The aim was to find the biaxial strain in the (001) plane that brings the maximum zone-centre phonon frequency without LO shift of RuGe (P2_13) to 288.7 cm⁻¹, within 0.6 cm⁻¹. The calculations used MACE-MPA-0+D3(BJ) in MACE. The accessible settings are restricted to -1.5, -0.75, 0, +0.75 and +1.5 %.

We started at 0 % and obtained 290.8 cm⁻¹.

Since one run alone gives no direction and the value was too high, a second run followed at +0.75 %. It yielded 288.5 cm⁻¹.

This meets the tolerance. In total, the search required two runs.